The target is a minimum direct gap of 3.31 eV for MgZn2O3 (P6_3mc), within 0.01 eV. The setting to vary is the pressure. Each run uses HSE06@PBE in GPAW. Before these calculations, the structures were relaxed with r2SCAN. Runs are possible only at 0, 3, 6 and 12 GPa.

The first run is at 12 GPa. It gives 3.42 eV.

The first run sat at an end of the range. Its value was too high. So only the settings on one side are left. We try 6 GPa next and get 3.32 eV.

That is close enough. The search took two runs.